The band gap of SnSiO4 (P2) as a function of share of Si replaced by Ge

Calculations with r2SCAN+D3(BJ), run in VASP, were set up to find the share of Si replaced by Ge at which the band gap of SnSiO4 (P2) reached 3.05 eV, give or take 0.03 eV. Before these calculations, the crystal structures had been relaxed with PBE. Only a fixed set of settings was available for the simulations: 0, 33.3, 66.7 and 100 %.

Starting at 66.7 %, the calculation returned 2.93 eV. That was too low, and a single run could not show which way to go, so a second run followed at 33.3 %. It gave 3.03 eV. With that, the target of 3.05 eV was met, and the search stopped.